There are 13 candidates, all of them crystals that contain potassium. We want one with an electronic permittivity of 10.171, accurate to 0.200. The calculations use PBE, run in VASP 6.6.1. We already know the minimum direct gap for every candidate from earlier calculations. They are collected in the following table.

```
candidate         structure  minimum direct gap (eV)
KTlI2                 P-3m1                     2.97
K3BrCl2               P-3m1                     4.65
KI                NiAs type                     3.77
KLiTa2O6               Pmm2                     2.31
KScPBr                  R3m                     2.16
KNbS3                   R3m                     1.38
K2PtCl6               Fm-3m                     1.78
K2Ca2AsP               P4mm                     1.58
KLiTa2O6               Cmmm                     2.29
KNbO3      cubic perovskite                     2.17
CsK3Cl4               Pm-3m                     4.60
KTlCl2                P-3m1                     3.70
K2NiF6                Fm-3m                     1.68
```

Among crystals that contain potassium, a larger minimum direct gap mostly goes with a lower electronic permittivity. This is known from earlier results. It helps us choose the next candidate. We start with KLiTa2O6 (Pmm2). The calculation gives 4.830. This is too low. So we choose a crystal with a smaller minimum direct gap: KNbS3, with 1.38 eV. It gives 10.233. The value 10.233 for KNbS3 lies within the tolerance. So KNbS3 is the answer, found after two runs.